The question here is which of 15 crystals of space group R-3m has a density of 3.5 g/cm³, within 0.4 g/cm³. We calculate the density for one candidate at a time, using PW91 in VASP.

The mean atomic mass is known beforehand for all candidates and is given in the following table.

\begin{tabular}{lr}
\hline
candidate & mean atomic mass (u) \\
\hline
LiAlO2 & 16.5 \\
LaSb5O12 & 52.2 \\
SrCaO2 & 39.9 \\
HfWC2 & 96.6 \\
IrMo & 144.1 \\
AgMo & 101.9 \\
Al4NiRhRu2 & 59.0 \\
Bi & 209.0 \\
CuMo & 79.7 \\
MgGeN2 & 31.2 \\
ZrMoN2 & 53.8 \\
NiMo & 77.3 \\
MgZnSe2 & 61.9 \\
MgCdSe2 & 73.7 \\
LiRhO2 & 35.5 \\
\hline
\end{tabular}

In crystals of space group R-3m, as earlier results show, the density is mostly higher when the mean atomic mass is higher. This served as our guide in the search.

Our first candidate, AgMo, gives a density of 10.2 g/cm³.

Too high, so we move to a lower mean atomic mass. The candidate LiAlO2 has 16.5 u and gives 3.3 g/cm³.

Since this crystal meets the target, we stop here.